This memo tracks a search over 11 crystals that contain oxygen. Target volume per atom: 14.80 Å³, within 0.10 Å³. Runs use r2SCAN in VASP, one crystal at a time. The search starts from the known mean atomic mass of each crystal, listed here.

```
candidate       structure  mean atomic mass (u)
KHO                   R3m                  18.7
BaSrHfPbO6          F-43m                  70.7
SiGe3O8              Cmmm                  31.2
Sr3HfTiO7            I4mm                  50.1
K2NbSbO6             Pmm2                  38.9
CaZnO2              P-6m2                  34.4
MgZrCdGeO6             R3                  39.7
LaInCu2Te2O2         P4mm                  83.5
Ba2Sr2Zr3HfO12        P-1                  54.7
KLaTi2O6            Fm-3m                  37.0
Zr2N2O                 Cc                  45.3
```

Guide for the choice: among crystals that contain oxygen, a higher mean atomic mass has mostly come with a larger volume per atom in earlier results. LaInCu2Te2O2 is calculated first and gives 19.69 Å³. Above target. Next candidate: Sr3HfTiO7, whose mean atomic mass is lower at 50.1 u. Result: 13.84 Å³. The last two results, on a straight line, point to a mean atomic mass of about 55.6 u. Ba2Sr2Zr3HfO12 (54.7 u) is nearest and gives 14.33 Å³. Too low. Next is a crystal with a higher mean atomic mass: BaSrHfPbO6, at 70.7 u. It gives 14.77 Å³. The target was 14.80 Å³. This crystal meets it, so the search stops.